For NbW2MoS8 (P3m1), we look for the biaxial strain in the (0001) plane that gives a mean nearest-neighbour distance of 2.408 Å, accepting a deviation of 0.001 Å. The runs are done with GPAW at the r2SCAN+D3(BJ) level. Each run must use one of the settings -1.5, -1, -0.5 and 0 %. Other settings are not available.

At −1 %, the first calculation gives 2.411 Å.

Known from physics: stretching a crystal usually moves its atoms apart. With the current value too high, the search moves to −1.5 % and obtains 2.408 Å.

This lies within the tolerance around the target of 2.408 Å, so the search ends after two runs.